The question here is which of the 9 crystals that contain mercury comes to a Debye temperature of 180.9 K, to within 2.0 K. Calculations are done one candidate at a time, with Stillinger-Weber in LAMMPS. The table below gives the known mean atomic mass for every candidate.

| candidate | structure | mean atomic mass (u) |
|---|---|---|
| Cd3HgSe3S | R3m | 100.85 |
| ZnHg3SeS3 | Pm | 105.29 |
| ZnHgTeS | P-4m2 | 106.41 |
| Cd2Hg2Te3S | Pm | 130.11 |
| Hg5Se4S | I-4m2 | 135.09 |
| ZnHgS2 | P-4m2 | 82.52 |
| Zn2CdHg3Te6 | P1 | 134.21 |
| Hg4Te2SeS | P-42m | 146.07 |
| Hg5SeS4 | I-4m2 | 121.02 |

The choice was guided by earlier results for crystals that contain mercury: where the mean atomic mass is higher, the Debye temperature is mostly lower. Starting with Hg4Te2SeS, the calculated Debye temperature is 154.1 K. The value is below the target, so Cd2Hg2Te3S is chosen for its lower mean atomic mass of 130.11 u. Its result is 173.4 K. On a linear estimate the target corresponds to a mean atomic mass of about 123.91 u. Among those left, Hg5SeS4 lies closest with 121.02 u. Its result is 194.0 K. The search was closed at this point. Its rule, together with the values found so far, narrows the mean atomic mass of the crystal sought to between 121.02 u and 130.11 u. None of the candidates still untried lies within that range, and the closest result remains Cd2Hg2Te3S's, at 173.4 K.